## Finding the share of Te replaced by Se that gives MgTe (zinc blende) the wanted volume per atom

Calculations with PBE in SIESTA 5.4.2 were used to determine the share of Te replaced by Se for which MgTe (zinc blende) reaches a volume per atom of 34.823 Å³, within 0.400 Å³. The available runs are restricted to 0, 25, 50, 75 and 100 %, and intermediate settings were not computed.

Starting at 50 %, we obtain 31.135 Å³.
That falls short of the target. To learn which way to move, we ran a second calculation at 75 %, with a result of 29.287 Å³.
A straight line through the last two runs reaches the target at about 0 %. The nearest available setting is 0 %, which gives 34.974 Å³.
With this the target of 34.823 Å³ is met within the tolerance, and the search is complete.